Finding the share of Ga replaced by In that gives ScAl2Ga3N6 (Cm) a chosen density

At which share of Ga replaced by In does the density of ScAl2Ga3N6 (Cm) come to 5.082 g/cm³, within 0.030 g/cm³? This is answered with PET-OMat-S in UPET 0.3.1. Values can be obtained at 0, 33.3, 66.7 and 100 %, but not in between.

A first run is made at 0 %. The result is 4.585 g/cm³. The opening run used the extreme setting at one end. Its result was too low. So the search moves inward to 66.7 %. This gives 5.074 g/cm³. This lies close enough to the target of 5.082 g/cm³. The search stops after two runs.